Here we search for the share of Ga replaced by Al that gives GaN (zinc blende) a mean nearest-neighbour distance of 1.9459 Å, with a tolerance of 0.0030 Å, by running PBEsol calculations in the unnamed code. Runs are available at 0, 37.5, 50, 75 and 100 % and at no other settings.

To begin, we try 50 %. The result is 1.9086 Å.
That is too low. With one run we cannot yet tell which way to go, so we try 100 % next and get 1.8956 Å.
Since the value moved away from the target, we switch direction and run at 37.5 %, which gives 1.9101 Å.
We moved in the right direction, just not far enough. At 0 % we get 1.9477 Å.
This result is close enough to the target, so the search stops after four runs.
Interpolated between the runs, the setting for exactly 1.9459 Å is about 1.8 %.

To close this part, the following table gathers all the runs in the order they were carried out.

| share replaced (%) | mean nearest-neighbour distance (Å) |
|---|---|
| 50 | 1.9086 |
| 100 | 1.8956 |
| 37.5 | 1.9101 |
| 0 | 1.9477 |